At which pressure does the lattice parameter c of GePbAsP (R3m) come to 24.87 Å, within 0.10 Å? This is determined here by calculations with PET-MAD-S 1.6+D3(BJ), carried out in UPET 0.3.1. Runs can be performed at 0, 2, 4 and 8 GPa, and at no settings in between.

We start at 0 GPa, where the calculation yields 26.70 Å.

At this point the result is too high. It is known that pressure usually shortens the lattice parameters. This points the search toward 4 GPa, where the value is 24.82 Å.

Since this falls within the tolerance, the search is finished.